This memo describes a search for the biaxial strain in the (010) plane at which Pd3Pt2IrGe3 (Pm) has a density of states near the Fermi level of 0.287 states/eV per atom, with a tolerance of 0.003 states/eV per atom. The calculations use PBE in CP2K 2026.2. The geometries were taken from an earlier relaxation with r2SCAN. Only the following settings can be evaluated: -3, -1.5, 0, +1.5 and +3 %.

The first run, at 0 %, gives 0.313 states/eV per atom.
Since the result exceeds the target and the direction is not yet known, a further run is made at -3 %, giving 0.287 states/eV per atom.
The result is close enough to the target, and the search stops after two runs.